The aim is to find the share of Os replaced by Ru at which the Poisson's ratio of TiOs (CsCl type) reaches 0.2858, within 0.0006. Calculations with PBEsol in VASP are used to answer this. Runs can be performed at 0, 33.3, 66.7 and 100 %, and at no settings in between.

A first calculation at 0 % returns 0.2758. The opening run sat at one end of the available settings, and the value it produced was too low. The remaining candidates all lie on one side, so 66.7 % comes next. Its result is 0.2856. The result lies within the tolerance, and the search is complete after two runs.